# Candidates for a given density of states near the Fermi level among crystals that contain barium

Among 8 crystals that contain barium, a crystal with a density of states near the Fermi level of 0.22 states/eV per atom, within 0.01 states/eV per atom, is sought. Candidates are calculated one after the other with MS2 in GPAW. The crystal structures had been relaxed with PBEsol before these calculations were made. The following table gives the mean atomic mass, already known, for each candidate.

```
candidate    structure  mean atomic mass (u)
BaPd2As2        I4/mmm                 100.0
Ba2Hf2P3Cl3      P-6m2                  83.1
Ba2Hf2P3I3       P-6m2                 110.5
Ba2P              R-3m                 101.9
BaPd2As2        P4/mmm                 100.0
BaFe2AsP          I4mm                  71.0
BaPd2P2         I4/mmm                  82.4
BaFe2SbP          I4mm                  80.4
```

In choosing candidates, use is made of earlier results for crystals that contain barium, in which a lower density of states near the Fermi level was mostly found where the mean atomic mass was higher.

A first calculation was made for Ba2Hf2P3Cl3, giving 0.26 states/eV per atom. That is too high, so the next candidate should have a higher mean atomic mass: BaPd2As2 (P4/mmm), with a mean atomic mass of 100.0 u. It gives 0.35 states/eV per atom. Contrary to the rule of thumb, BaPd2As2 (P4/mmm) gave a value further from the target, which shows that the mean atomic mass does not decide the matter alone. The search was then continued. Since the result was too high, Ba2Hf2P3I3 was chosen next for its higher mean atomic mass of 110.5 u. A value of 0.22 states/eV per atom was obtained. Since this crystal meets the target, it is taken as the result of the search, which required three runs.